Screening crystals of space group P6_3/mmc for a chosen value of the bulk modulus

The task is to find, among 9 crystals of space group P6_3/mmc, a crystal whose bulk modulus is 181.24 GPa to within 6.00 GPa. Candidates are computed one by one with MACE-MPA-0+D3(BJ) in MACE. For reference, the table below lists the mean nearest-neighbour distance of every candidate, taken from earlier calculations.

```json
[
  {"candidate": "InTe", "mean nearest-neighbour distance (Å)": 2.814},
  {"candidate": "YAlO3", "mean nearest-neighbour distance (Å)": 1.936},
  {"candidate": "InSe", "mean nearest-neighbour distance (Å)": 2.660},
  {"candidate": "RbNiCl3", "mean nearest-neighbour distance (Å)": 2.618},
  {"candidate": "ScAlO3", "mean nearest-neighbour distance (Å)": 1.916},
  {"candidate": "RbCl", "mean nearest-neighbour distance (Å)": 3.232},
  {"candidate": "NaAgCO3", "mean nearest-neighbour distance (Å)": 1.697},
  {"candidate": "ScN", "mean nearest-neighbour distance (Å)": 2.135},
  {"candidate": "InS", "mean nearest-neighbour distance (Å)": 2.532}
]
```

We choose with a rule drawn from earlier results for crystals of space group P6_3/mmc: a larger mean nearest-neighbour distance mostly means a lower bulk modulus.

We calculate RbCl first and obtain 11.87 GPa. The result lies below the target. We therefore move to ScN, with a smaller mean nearest-neighbour distance of 2.135 Å, and obtain 177.25 GPa. The result for ScN, 177.25 GPa, lies within the tolerance, so we stop here.